At what pressure is the band gap of MgZnCd2Te4 (Pm) equal to 2.10 eV, within 0.02 eV? We answer with GLLB-SC runs in GPAW. Structures: relaxed with r2SCAN before the calculations reported here. The available settings are limited to 0, 1.5, 3, 4.5 and 6 GPa.

Run 1, at 1.5 GPa, gives 1.92 eV. Too low. A single run does not tell the direction, so we try 3 GPa as well and get 2.02 eV.

Drawing a straight line through the last two points puts the target near 4.2 GPa. We run the nearest setting, 4.5 GPa, and get 2.10 eV. This lies within the tolerance, so the search ends after three runs.